The task: among 9 crystals that contain carbon, find a crystal with an effective electron mass of 0.96 mₑ, within 0.02 mₑ. SIESTA 5.4.2 with LDA calculates one candidate after another. The following table collects the band gap of the candidates, as earlier calculations give it.

```
candidate         band gap (eV)
BaGeCO (P3m1)             0.554
ZnCdC2N4 (R-3m)           2.051
ZnCN2 (R-3m)              1.907
K2PdC2 (P-3m1)            1.436
CaP2C (R-3m)              0.508
HfSi3C4 (P3m1)            0.872
Ga2CS (P3m1)              1.117
GePbC2 (P-6m2)            0.365
Mg2CdC3N6 (C2/m)          2.732
```

Among crystals that contain carbon, a larger band gap mostly goes with a larger effective electron mass, as earlier results show. The search uses this to choose its candidates.

For Ga2CS, the first candidate, the calculated effective electron mass is 0.36 mₑ. The value falls short, so the search moves to a larger band gap. Mg2CdC3N6, at 2.732 eV, returns 0.96 mₑ. This value meets the target of 0.96 mₑ, so the search has found its crystal.